The aim is to locate the biaxial strain in the (001) plane for which the mean nearest-neighbour distance of CoGe2 (Cmce) comes to 2.448 Å within 0.001 Å, using PBEsol in GPAW. We can run the calculation at -0.5, 0, +0.5 and +1 % and at no other setting.

The first run, at 0 %, gives 2.444 Å. Because stretching a crystal usually moves its atoms apart, a result that is too low points toward +0.5 %. Running that setting gives 2.449 Å. That is within the tolerance of the target, so the search stops here. Between the runs, an interpolation puts the exact value of 2.448 Å at roughly +0.400 %.